The target is a minimum direct gap of 1.23 eV ± 0.02 eV for ZnSiN2 (R3m). The pressure is varied, and each setting is evaluated with MS2 in VASP 6.6.1. Of all conceivable settings, runs are possible only at 0, 5, 10 and 15 GPa.

The first setting tested was 10 GPa, giving 1.12 eV. Being below the target, this value calls for a second run to show which way to go. At 0 GPa, 0.89 eV was obtained.

A straight line through the last two runs reaches the target at about 14.8 GPa. The nearest available setting, 15 GPa, gave 1.22 eV. With this result inside the tolerance, the search was concluded after three runs.